To find where the minimum direct gap of Sc2AlGaO6 (Cm) comes to 3.618 eV, within 0.020 eV, we vary the biaxial strain in the (100) plane and calculate each setting with LDA in SIESTA 5.4.2. A prior relaxation with PBEsol fixes the crystal structures used here. Each candidate setting must come from this list: 0, +1.2, +2.4 and +3.6 %.

The search opens at 0 % with a result of 3.867 eV.

No setting lies past the first one, and that first run gives a value that is too high. The search therefore turns to the remaining side and tries +2.4 %, which produces 3.620 eV.

The value falls inside the tolerance around the target, which ends the search after two runs.